The aim here is to find the strain along [0001] under uniaxial stress at which the volume per atom of Li3ZnSn (R3m) reaches 16.87 Å³, within 0.03 Å³. The calculations use PET-MAD-S 1.6 in UPET 0.3.1. Only the settings 0, +1.2, +2.4 and +3.6 % were available for the calculations.

We start at 0 %, which gives 16.69 Å³. The value so far is too low. Since stretching a crystal usually gives it more volume, the next setting should lie on the side that corrects this, so we try +2.4 %, which gives 17.06 Å³. From the last two runs, a linear estimate gives about +1.2 %. We take the nearest available setting, +1.2 %, and obtain 16.88 Å³. That is close enough to the target of 16.87 Å³, and the search stops after three runs.